Here the task is to find, among 11 crystals of three elements, a crystal with a longitudinal speed of sound of 5.993 km/s, within 0.200 km/s. The longitudinal speed of sound is calculated in UPET 0.3.1 with PET-OMat-S, candidate by candidate. The search can draw on the mean atomic mass of each candidate, already known and given in the table below.

| candidate | structure | mean atomic mass (u) |
|---|---|---|
| Ca2I3Br | C2/m | 90.13 |
| CaAlIn | P-4m2 | 60.63 |
| Co2Pd5Pt | P4/mmm | 105.63 |
| W5Mo3N8 | C2/m | 82.44 |
| NiRhRu | P3m1 | 87.56 |
| ScAl5N6 | R3 | 21.99 |
| La3InSi | Pm-3m | 111.93 |
| Mn2CrCo | Pmm2 | 55.20 |
| InCuSn2 | P-3m1 | 103.95 |
| Mn2Fe2N | Cmmm | 47.11 |
| In3Ni3Sn2 | Pm | 94.74 |

Since earlier results for crystals of three elements mostly pair a higher mean atomic mass with a lower longitudinal speed of sound, the candidates are chosen accordingly. The calculation for the first candidate, ScAl5N6, yields 9.690 km/s. The value exceeds the target, so the search moves to a higher mean atomic mass, taking CaAlIn (60.63 u). Its result is 4.329 km/s. By a linear estimate, a mean atomic mass of about 48.64 u should meet the target. Among the remaining crystals, Mn2Fe2N lies nearest with 47.11 u. Its result is 6.052 km/s. The value matches 5.993 km/s within the tolerance, so this is the crystal sought.